# Zn2In2S5 (single layer): film height controlled by biaxial strain in its plane

This entry determines the biaxial strain in its plane at which the film height of Zn2In2S5 (single layer) reaches 12.46 Å, within 0.02 Å, using PBE calculations in GPAW. Calculations are available only at the following settings: 0, +1, +2 and +3 %.

A first calculation at 0 % returns 12.72 Å.

Too high a value at the very first setting, which lies at one end of the range, leaves settings on one side only. Of these, +2 % is tried next and gives 12.47 Å. Here the result is close enough to 12.46 Å to fall within the tolerance, which ends the search.